Calculations with B3LYP, carried out in VASP, are used to find the strain along [001] under uniaxial stress at which K2PtCl4 (P4/mmm) has a band gap of 3.671 eV, to within 0.005 eV. All calculations use structures relaxed beforehand with PBEsol. At settings other than -1.5, -0.75, 0, +0.75 and +1.5 %, no runs could be done.

The search begins at 0 %, where the result is 3.702 eV. This value is too high. Since a single run does not indicate in which direction to proceed, a second run is made at +1.5 %. It gives 3.728 eV. A straight line through the last two runs reaches the target at about -1.79 %. The nearest available setting is -1.5 %, which gives 3.636 eV. The target falls between the values obtained at -1.5 % and at 0 %. At -0.75 %, an intermediate setting, the result is 3.670 eV. Since this value satisfies the tolerance, the search terminates after four runs.